# Which of the crystals that contain tellurium has the wanted shear modulus

Here we search 12 crystals that contain tellurium for a shear modulus of 26.2 GPa, allowing 0.7 GPa. The calculations use MACE-MPA-0 in MACE and treat one candidate at a time. The following table gives the volume per atom for each candidate, as obtained in earlier calculations.

| candidate | structure | volume per atom (Å³) |
|---|---|---|
| GeSnTeSe | R3m | 28.6 |
| ZnCd2Hg3Te6 | P1 | 35.6 |
| PdPtTe2 | P-3m1 | 22.5 |
| AuSbTe2 | R3m | 29.0 |
| Cd2TeSe | P3m1 | 33.5 |
| Co2Te3 | R-3 | 20.9 |
| Zn4Cd2Te2SeS3 | Cm | 25.8 |
| ZnBeTe2 | P3m1 | 26.3 |
| CaTe | P6_3/mmc | 40.2 |
| SnPb4Te3S2 | R-3m | 31.5 |
| NdTe | rock salt | 32.1 |
| Sc2TeS2 | Immm | 25.4 |

For crystals that contain tellurium, earlier results suggest a simple trend: the volume per atom and the shear modulus tend to move in opposite directions, so a larger volume per atom mostly means a lower shear modulus. We let this trend guide the search.

We begin with GeSnTeSe, which gives 13.6 GPa. Since the value is too low, the next candidate should have a smaller volume per atom. We take Co2Te3, with 20.9 Å³, which gives 36.6 GPa. A linear estimate gives a volume per atom of about 24.4 Å³. Among the remaining candidates, Sc2TeS2 comes closest at 25.4 Å³. It gives 30.2 GPa. That lies above the target, so we look for a larger volume per atom. The choice is ZnBeTe2, whose volume per atom is 26.3 Å³, and the result is 26.4 GPa. That matches the target of 26.2 GPa, so this is the crystal we wanted, and the search is complete after four runs.